Calculations with PET-OMAD-S+D3(BJ) in UPET 0.3.1 are used to find the pressure at which CdF2 (fluorite) attains a change in volume per atom of −4.4 %, to within 0.3 %. Runs can be carried out at 3, 6, 9 and 12 GPa, and at no other setting.

Starting at 3 GPa, the calculation returns −2.5 %. The value from the first run, made at the end of the available range, is too high. The search accordingly moves to the settings that remain on one side, beginning with 6 GPa, which gives −4.6 %. With the result inside the tolerance, the search is complete after two runs. An interpolation between the runs gives about 5.71 GPa for a value of precisely −4.4 %.